# Finding a crystal with a chosen ionisation energy among films with (100) faces

Among 10 films with (100) faces, we are looking for one whose ionisation energy is 3.522 eV, to within 0.090 eV. Each candidate is calculated in turn with HSEsol in VASP 6.6.1. The atomic positions and cell shapes were relaxed in advance, using PBE. For each candidate, the band gap is already known from earlier calculations. The values are collected in the following table.

| candidate | crystal structure | film | band gap (eV) |
|---|---|---|---|
| In2TeS(100) | Pmn2_1 | 6.4 Å | 0.89 |
| GaInSbAs(100) | Pmm2 | 10.9 Å | 1.02 |
| In2SbAs(100) | Pmn2_1 | 6.8 Å | 0.88 |
| TiO2(100) | – | 9 Å, O at the surface | 3.93 |
| InTe(100) | I4/mcm | 8.6 Å | 1.02 |
| CuBiSCl2(100) | Cmcm | 8.0 Å | 1.97 |
| RbCuTe(100) | P4/nmm | 11.8 Å | 1.43 |
| CaHfTeO2(100) | I4mm | 3.8 Å | 2.42 |
| Na2ZnSnSb2(100) | – | 9 Å, Sn at the surface | 0.77 |
| AlB2N3(100) | Imm2 | 4.1 Å | 2.44 |

We can use what earlier results tell us about films with (100) faces. In these, the ones with a larger band gap mostly also have a higher ionisation energy, and this steers the search. Starting with CaHfTeO2(100), we find an ionisation energy of 4.866 eV. The result is above the target. We therefore move to a smaller band gap and try RbCuTe(100) (1.43 eV), which gives 3.522 eV. This is the crystal that meets the target, found after two runs.